The question is which of 14 crystals that contain aluminium has a Grüneisen parameter of 1.70, within 0.05. The Grüneisen parameter is calculated for one candidate at a time with r2SCAN in VASP. Earlier calculations provide the shear modulus for every candidate. These values are given in the following table.

| candidate | structure | shear modulus (GPa) |
|---|---|---|
| Al3AsP2 | Imm2 | 49.87 |
| Al2SbAs | R3m | 37.40 |
| AlGa3O6 | R3 | 117.83 |
| AlNi | C2/m | 82.42 |
| Al2O3 | C2/m | 115.41 |
| TiAlN2 | P4/mmm | 197.44 |
| AlIn4Sb5 | I-4m2 | 24.30 |
| Zr2AlB6 | R-3m | 192.69 |
| Al6AsN5 | P31m | 105.21 |
| AlAs | wurtzite | 43.62 |
| Ti3AlN4 | Pm-3m | 201.00 |
| AlGaCo2 | Heusler | 108.49 |
| GaAl3N4 | Cm | 127.32 |
| AlB2 | P6/mmm | 130.60 |

In earlier results for crystals that contain aluminium, the Grüneisen parameters and shear moduli mostly rise together: a higher shear modulus goes with a larger Grüneisen parameter. The search draws on this.

The first candidate is AlIn4Sb5, with a calculated Grüneisen parameter of 0.57. The result lies below the target. Moving to a higher shear modulus, the next candidate is AlB2 (130.60 GPa), which gives 1.73. The result matches the target of 1.70 within the tolerance, so this crystal is the one sought, found after two runs.